Suppose we need a Debye temperature of 906.3 K, within 20.0 K, and have 17 crystals that contain tantalum to choose from. Using r2SCAN in the unnamed plane-wave code, we calculate the Debye temperature of one candidate after another. This table lists the known mean atomic mass of each candidate.

| candidate | structure | mean atomic mass (u) |
|---|---|---|
| Ta4NbMo | C2/m | 152.1 |
| Ta3AgPtW3 | Pmmm | 174.7 |
| Sr2TiTaNi2As4 | C222 | 82.1 |
| TaAlCoNi | P4mm | 81.4 |
| Ta2NbGe3 | P-3m1 | 112.1 |
| Ta3MoC2 | P3m1 | 110.5 |
| TaAlPb2O6 | Fm-3m | 71.8 |
| TaAlCo2 | P4/mmm | 81.4 |
| TaAgO3 | R-3c | 67.4 |
| TaSiC2 | P-4m2 | 58.3 |
| TaPd | R-3m | 143.7 |
| TaVN2 | Imm2 | 65.0 |
| TaV2B6 | R-3m | 38.6 |
| TaMoC2 | P-6m2 | 75.2 |
| TiTaGe2 | R-3m | 93.5 |
| TaNbC | P-3m1 | 95.3 |
| TaW | Cmmm | 182.4 |

In earlier results for crystals that contain tantalum, the Debye temperature mostly falls as the mean atomic mass rises, so a higher mean atomic mass points to a lower Debye temperature. This guides our choice.

We start with TiTaGe2. Its Debye temperature comes out as 333.8 K.

That is too low, so the next crystal should have a lower mean atomic mass: TaV2B6, with 38.6 u. It gives 895.4 K.

That is close enough to the target of 906.3 K, so this crystal is the answer.